**Determination of the thickness of a film with (100) faces at which WMoSi4 (C2/m) attains a prescribed mean nearest-neighbour distance**

For WMoSi4 (C2/m), the thickness of a film with (100) faces is sought at which the mean nearest-neighbour distance equals 2.578 Å within a tolerance of 0.002 Å. The calculations are done with MACE-MPA-0 in MACE 0.3.16. The settings for which runs can be made are limited to 3.9, 7.8, 11.7 and 15.6 Å. Values between or beyond these cannot be calculated.

Starting at 7.8 Å, the calculation gives 2.571 Å.

As the value falls short of the target and one point gives no direction, a second calculation is carried out at 11.7 Å. It yields 2.575 Å.

The result moved toward the target without reaching it, so 15.6 Å, further on, is tried next. The result is 2.579 Å.

At 15.6 Å, the value of 2.579 Å meets the target of 2.578 Å, and the search is complete after three runs.